Calculations at the r2SCAN level in the unnamed plane-wave code are used here to find at which strain along the line at right angles to a shortest lattice vector under uniaxial stress the ionisation energy of InS (single layer) equals 6.567 eV, within 0.005 eV. The available settings are 0, +0.8, +1.6 and +3.2 %, and runs at settings in between are not possible.

At 0 %, the first result is 6.615 eV. Starting from an end setting gave a result that is too high. The search therefore proceeds in the one direction left open, to +0.8 %, where the result is 6.589 eV. The linear estimate through the last two points is about +1.48 %. At +1.6 %, the nearest setting available, the result is 6.567 eV. The target is reached at +1.6 %, with 6.567 eV. In total, three runs were needed.

All of the runs mentioned above appear in the following table, in the order they were carried out.

| strain (%) | ionisation energy (eV) |
|---|---|
| 0 | 6.615 |
| 0.8 | 6.589 |
| 1.6 | 6.567 |